Out of 15 crystals that contain cadmium, I want one whose bulk modulus comes to 40 GPa within 3 GPa. The calculations use PBEsol in VASP, and I do them for one candidate at a time. For each candidate, the formation energy is known from earlier calculations:

| candidate | structure | formation energy (eV/atom) |
|---|---|---|
| Zn3CdSeS3 | R3m | −0.714 |
| Cd6TeSe3S2 | P3m1 | −0.528 |
| Mg3CdO4 | Pm | −2.268 |
| Zn3CdTe3Se | P3m1 | −0.409 |
| CaMg2CdO4 | Cm | −2.275 |
| Mg3CdTe2SeS | Pmm2 | −0.884 |
| NaCd3 | Cu3Au type | −0.032 |
| LaCdHg2 | Heusler | −0.526 |
| CdBi2O6 | P-31m | −0.920 |
| Cd4SeS3 | P3m1 | −0.599 |
| CaZn2CdO4 | Amm2 | −1.684 |
| Mg2CdAg | Heusler | −0.177 |
| ZnCdSnO4 | Pmma | −1.492 |
| Mg5Cd | P-62m | −0.049 |
| CdSO4 | Cmcm | −1.454 |

Earlier results for crystals that contain cadmium show that those with a higher formation energy mostly have a lower bulk modulus. This relation guides the choice among the candidates.

For Zn3CdTe3Se, the first candidate, I get 49 GPa.

Since the result is above the target, I picked a crystal with a higher formation energy: Mg2CdAg, at −0.177 eV/atom. It gives 62 GPa.

This is against the rule of thumb: Mg2CdAg lies further from the target than before. Other factors besides formation energy play a part, so I keep searching. Since the result is above the target, I picked a crystal with a higher formation energy: NaCd3, at −0.032 eV/atom. It gives 39 GPa.

The result meets the target value 40 GPa, so this is the crystal I was looking for.